This search goes through 8 crystals that contain tantalum to find a shear modulus of 132.35 GPa, within 4.00 GPa. One candidate is calculated at a time, using PET-OMAD-S in UPET. Earlier calculations give the volume per atom for each candidate, as listed below.

| candidate | volume per atom (Å³) |
|---|---|
| Ta2W2Si5Ge3 (Pm) | 14.4 |
| TaSi3C4 (Cm) | 10.6 |
| ZrTa3Nb4N8 (P3m1) | 10.6 |
| ZrTa3Si4 (Pmm2) | 16.2 |
| HfTaWN3 (P3m1) | 10.6 |
| Ta2WMoN4 (P3m1) | 10.3 |
| Hf2TaC3 (P-3m1) | 11.7 |
| TaNbW2 (C2/c) | 16.5 |

For crystals that contain tantalum, earlier results show that the shear modulus is mostly lower where the volume per atom is larger. This helps in choosing which candidate to try.

For a start, ZrTa3Si4 is taken. Its shear modulus is 67.13 GPa.

The result is below the target. A crystal with a smaller volume per atom is next, Hf2TaC3 at 11.7 Å³, and it gives 173.48 GPa.

The result is above the target. A crystal with a larger volume per atom is next, Ta2W2Si5Ge3 at 14.4 Å³, and it gives 134.56 GPa.

The result meets the target value 132.35 GPa. This crystal is the one sought, found after three runs.